This entry records the search for the biaxial strain in the (001) plane at which the band gap of MgZnSe2 (P-4m2) reaches 1.59 eV, within 0.01 eV. Each run is a PBEsol calculation performed in Quantum ESPRESSO 7.5. Calculations are available only at the following settings: 0, +0.75, +1.5 and +2.25 %.

At 0 %, the initial calculation yields 1.75 eV. At the extreme setting used first, the value was too high. This leaves only the settings on one side to be tried. The run at +1.5 % gives 1.65 eV. From the last two runs, a linear estimate puts the target at about +2.40 %. Of the settings available, +2.25 % lies closest, and there the result is 1.59 eV. This is close enough to the target of 1.59 eV to satisfy the tolerance. The search therefore ends, having required three runs.